We look among 14 crystals of four elements for one with an effective hole mass of 2.265 mₑ, within 0.080 mₑ. The effective hole mass is calculated with PBE in CP2K, one candidate after another. The crystal structures used here had been relaxed beforehand with PBEsol.

Earlier calculations provide the band gap of every candidate. These values are collected in the following table.

| candidate | structure | band gap (eV) |
|---|---|---|
| Mg3Zn3W2N8 | Pm | 3.0 |
| AlGaIn6N8 | P3m1 | 0.4 |
| NaLiSi4N6 | Cm | 4.7 |
| Al3GaSbAs3 | Ima2 | 0.5 |
| BaCaTi2O6 | Pm | 2.1 |
| Sc6AlInN8 | Cm | 0.5 |
| Hf2SiPbO8 | P3m1 | 1.5 |
| Y2HfTiO7 | Cm | 4.3 |
| Zr3SnO4F6 | Fm-3m | 2.2 |
| SrCaW2O8 | I-4 | 4.2 |
| KLaTi2O6 | Pmm2 | 1.8 |
| KScTi2O6 | I-42m | 2.0 |
| Sc2AlInN4 | R-3m | 1.4 |
| TiZnCu2S4 | Pmn2_1 | 0.9 |

Earlier results for crystals of four elements show that those with a larger band gap mostly have a larger effective hole mass. We use this to guide the choice among the candidates.

Our first calculation is for KScTi2O6, and the result is 1.065 mₑ. The result lies below the target, and we therefore turn to a crystal with a larger band gap: Y2HfTiO7, whose band gap is 4.3 eV. It gives 1.548 mₑ. To raise the value, the next candidate is NaLiSi4N6, with a larger band gap, namely 4.7 eV. Its result is 2.271 mₑ. This crystal therefore meets the target of 2.265 mₑ within the tolerance, and the search ends after three runs.